Which of 11 crystals of space group I4/mmm has a maximum zone-centre phonon frequency without LO shift of 191.0 cm⁻¹ within 4.0 cm⁻¹ is determined by EAM calculations in LAMMPS, one candidate at a time.

Earlier calculations provide the mean nearest-neighbour distances below for the candidates.

| candidate | mean nearest-neighbour distance (Å) |
|---|---|
| PdPt3 | 2.76 |
| CoNi2Cu2 | 2.50 |
| Fe2CoPd | 2.60 |
| Fe4Ni | 2.45 |
| Ni2Au | 2.52 |
| NiAg3 | 2.82 |
| W4Mo3 | 2.74 |
| Fe2CoPt | 2.56 |
| Fe2CoNi | 2.51 |
| Fe3Co2 | 2.45 |
| TaCo2W2 | 2.64 |

For crystals of space group I4/mmm, earlier results show that a larger mean nearest-neighbour distance mostly goes with a lower maximum zone-centre phonon frequency without LO shift, and the choice of candidates follows this.

The search begins with Fe2CoPd, at 258.0 cm⁻¹. This is too high, so a crystal with a larger mean nearest-neighbour distance is next: W4Mo3, at 2.74 Å. It gives 242.3 cm⁻¹. Since the value exceeds the target, NiAg3 follows, with a larger mean nearest-neighbour distance (2.82 Å) and a result of 193.1 cm⁻¹. This lies within tolerance, so this crystal is the one sought.